Matching a target Young's modulus within crystals of space group C2/m that contain germanium

To find which of 9 crystals of space group C2/m that contain germanium has a Young's modulus of 359.4 GPa within 10.0 GPa, candidates are calculated one at a time with PET-OMat-S in UPET. The table below lists the volume per atom of every candidate, taken from earlier calculations.

| candidate | volume per atom (Å³) |
|---|---|
| Ge4C | 18.529 |
| SiGePb | 27.904 |
| Ge3Sn2S5 | 22.213 |
| Ge8Se5S3 | 21.765 |
| W2MoSi4Ge2 | 14.201 |
| Ge6Te2Se3S | 24.050 |
| GeBiSbTe4 | 31.283 |
| Pt4SiGe | 16.413 |
| W3MoSi6Ge2 | 14.072 |

Among crystals of space group C2/m that contain germanium, a larger volume per atom has mostly gone with a lower Young's modulus in earlier results, and the search uses this as a guide.

Starting with GeBiSbTe4, the Young's modulus comes out at 27.5 GPa. Since the value is too low, the search turns to a smaller volume per atom, choosing Pt4SiGe (16.413 Å³). It gives 149.7 GPa. Too low, so W3MoSi6Ge2 is tried next, with a smaller volume per atom of 14.072 Å³. Its result is 357.6 GPa. With this result the target is met, and the search among the crystals is complete.